Biaxial strain in the (100) plane needed for a chosen mean nearest-neighbour distance in LaYV2O8 (I-4)

We look for the biaxial strain in the (100) plane at which LaYV2O8 (I-4) has a mean nearest-neighbour distance of 1.834 Å. A deviation of up to 0.001 Å is accepted. Each run is a PBEsol calculation with the unnamed code. Runs are only possible at -3, -2, -1 and 0 %.

We start at 0 %. The result is 1.837 Å. The last result is too high. The relevant physics is that stretching a crystal usually moves its atoms apart. −2 % lies on the side this suggests. Its result is 1.829 Å.

A straight line through the last two runs reaches the target at about −0.7 %. The nearest available setting is −1 %, which gives 1.834 Å. That is within the tolerance of the target. The search ends here.